The task is to find the strain along [0001] under uniaxial stress at which AlAsO4 (P3_121) has a volume per atom of 14.594 Å³. A result within 0.010 Å³ counts. We use PET-OMat-S in UPET 0.3.1. Our choice is limited to -1.6, -0.8, 0, +0.8 and +1.6 %. Any other setting is outside what we can compute.

We begin with a run at -0.8 %. It returns 14.536 Å³. So far the value is too low. Since stretching a crystal usually gives it more volume, the search moves to 0 %. That run gives 14.591 Å³. This is close enough to the target of 14.594 Å³. We stop here.